For Si (diamond), the thickness of a hydrogen-capped film with (111) faces is adjusted until the calculated band gap lies within 0.010 eV of 0.977 eV. All runs use PBE in Quantum ESPRESSO 7.5. Structures: relaxed with PBEsol prior to these calculations. Runs can be performed at 9.4, 12.6, 15.7 and 18.8 Å, and at no other setting.

The search begins at 15.7 Å, where the value obtained is 0.887 eV. Result below target, direction unknown. Second run at 18.8 Å: 0.831 eV. The last step having gone the wrong way, the next run is placed on the other side, at 9.4 Å, where the result is 1.117 eV. The runs at 9.4 Å and 15.7 Å bracket the target, so 12.6 Å, lying between them, is calculated next and gives 0.974 eV. With this result the target of 0.977 eV is reached within the tolerance, and the search stops.